## Screening crystals of three elements by effective hole mass

I look for an effective hole mass of 0.22 mₑ, within 0.03 mₑ, among 10 crystals of three elements. Each candidate is calculated separately with LDA in SIESTA 5.4.2.

Earlier calculations give the minimum direct gap of each candidate:

```
candidate  structure  minimum direct gap (eV)
YAlN2           R-3m                     1.96
SrCN2           R-3m                     4.20
Mg5Se4S         Immm                     1.79
MgZnSe2       Pmc2_1                     1.95
GaSbS3          C2/m                     1.47
Ga4AsP3         Amm2                     1.29
AlGaS3           R-3                     1.80
Al3InAs4       P-43m                     1.40
BaNa2S2        P-3m1                     3.05
LiYO2       P6_3/mmc                     3.38
```

Among crystals of three elements, a larger minimum direct gap has mostly gone with a larger effective hole mass in earlier results. This guides my choice.

I start with Mg5Se4S. Its effective hole mass comes out at 0.58 mₑ. That is above the target. Next is Ga4AsP3, with a smaller minimum direct gap of 1.29 eV. Result: 0.17 mₑ. The last two results, joined by a straight line, point to a minimum direct gap of about 1.35 eV. I pick Al3InAs4, at 1.40 eV, and get 0.21 mₑ. That matches 0.22 mₑ, so the search ends here.